**Matching a wanted density of states near the Fermi level among crystals that contain aluminium**

Which of 13 crystals that contain aluminium has a density of states near the Fermi level of 0.263 states/eV per atom, to within 0.020 states/eV per atom? We calculate the density of states near the Fermi level with SCAN+rVV10 in VASP, one candidate at a time. Below is the volume per atom of each candidate, taken from earlier calculations.

<table>
<tr><th>candidate</th><th>structure</th><th>volume per atom (Å³)</th></tr>
<tr><td>NbAl5Pt2</td><td>I4/mmm</td><td>15.0</td></tr>
<tr><td>Al2Pt</td><td>antifluorite</td><td>16.7</td></tr>
<tr><td>TiAl</td><td>P4/mmm</td><td>16.0</td></tr>
<tr><td>Al5Ag</td><td>P4/mmm</td><td>16.0</td></tr>
<tr><td>Al2Ru</td><td>antifluorite</td><td>16.1</td></tr>
<tr><td>NbAl5Ni2</td><td>I4/mmm</td><td>13.6</td></tr>
<tr><td>AlCu3</td><td>Fm-3m</td><td>11.8</td></tr>
<tr><td>NbAl5Ir2</td><td>I4/mmm</td><td>14.6</td></tr>
<tr><td>AlPt</td><td>P4/mmm</td><td>13.9</td></tr>
<tr><td>Al2Co</td><td>antifluorite</td><td>14.4</td></tr>
<tr><td>Al2Ir</td><td>antifluorite</td><td>16.4</td></tr>
<tr><td>AlBPN</td><td>Pmc2_1</td><td>10.7</td></tr>
<tr><td>AlPbP</td><td>P3m1</td><td>25.4</td></tr>
</table>

For crystals that contain aluminium, earlier results suggest that volume per atom and density of states near the Fermi level mostly rise together. A candidate with a larger volume per atom is therefore likely to have a higher density of states near the Fermi level, and we choose accordingly. We begin with Al2Ir, for which the calculation gives 0.393 states/eV per atom. Since we are above the target, we choose a crystal with a smaller volume per atom. NbAl5Ni2, at 13.6 Å³, gives 0.265 states/eV per atom. The search is finished, since this crystal comes close enough to 0.263 states/eV per atom. It took two runs.